Which of 11 crystals of space group P-3m1 has an effective hole mass of 1.27 mₑ, within 0.05 mₑ? We calculate the effective hole mass for one candidate at a time with LDA in CP2K 2026.2. All crystal structures had been relaxed with PBEsol before these calculations.

Each candidate's band gap, taken from earlier calculations:

| candidate | band gap (eV) |
|---|---|
| YGa2InO6 | 1.815 |
| ScInN2 | 0.567 |
| Sc2GaN3 | 0.684 |
| YScAl2O6 | 3.887 |
| La2SO2 | 2.791 |
| CaMg2Sb2 | 0.754 |
| ScAl2InO6 | 2.848 |
| Mg4ZnCdO6 | 2.033 |
| La2SeO2 | 2.145 |
| ScAlCu2O4 | 1.833 |
| CaZn2As2 | 0.391 |

For crystals of space group P-3m1, earlier results show that a larger band gap mostly goes with a larger effective hole mass. This guides the choice. Starting with CaZn2As2, we obtain 0.14 mₑ. That is too low. So we take a crystal with a larger band gap: La2SO2, at 2.791 eV. It gives 1.35 mₑ. The result exceeds the target, so a smaller band gap is needed. La2SeO2 has 2.145 eV and gives 0.86 mₑ. The search ends without a match. By the results so far and the search rule, the wanted crystal should have a band gap between 2.145 eV and 2.791 eV. No untried candidate lies in that range. The closest result was La2SO2's, at 1.35 mₑ.